This search goes through 15 gallium-doped crystals to find a substitution energy of 3.4 eV, within 0.1 eV. We calculate the substitution energy with PET-OMat-S in UPET for one crystal at a time.

Earlier calculations give the change in volume per atom of each candidate, as the following table lists.

```
candidate   crystal structure                                                                 defect  change in volume (%)
Si2GeSn                  P3m1                                             Ga-doped, cell of 36 atoms                  0.36
Si3Ge5                   Pmm2                                             Ga-doped, cell of 32 atoms                  0.08
Cu2ZnSnSe4              I-42m                                             Ga-doped, cell of 32 atoms                 -1.72
PbO2                     Pbcn                                             Ga-doped, cell of 24 atoms                 -3.50
Pd2SiGe                Pmc2_1                                             Ga-doped, cell of 32 atoms                  0.32
Al4CoAg                  R-3m                                             Ga-doped, cell of 24 atoms                  2.33
HgSiN2                    R3m                                             Ga-doped, cell of 28 atoms                  1.27
ZrSi2Ge3N8               Imm2                                             Ga-doped, cell of 28 atoms                  0.50
Mg2SiGeN4                P2_1                                             Ga-doped, cell of 32 atoms                  2.34
Mg2SiSnN4                 I-4                                             Ga-doped, cell of 32 atoms                 -1.28
MoSiC2                 P6_3mc                                             Ga-doped, cell of 32 atoms                  1.46
Ge7Sn                    Pmm2                                             Ga-doped, cell of 32 atoms                 -1.53
W4Si7Ge                  Amm2                                             Ga-doped, cell of 24 atoms                  0.76
MgZnSn2O6                  R3                                             Ga-doped, cell of 40 atoms                 -0.73
Al2AsP                     Cm  Ga-doped, −3.6% biaxial strain in the (11-20) plane, cell of 36 atoms                  0.01
```

To choose among the candidates, the search uses what earlier results show for gallium-doped crystals, namely that a larger change in volume per atom mostly comes with a higher substitution energy.

1. The search starts with Ga-doped Si3Ge5, whose substitution energy comes out as 0.2 eV.
2. A larger change in volume per atom should raise the value, so we try Ga-doped Mg2SiGeN4 (2.34 %) and find 3.4 eV.

This value meets the target of 3.4 eV, so the search has found its crystal.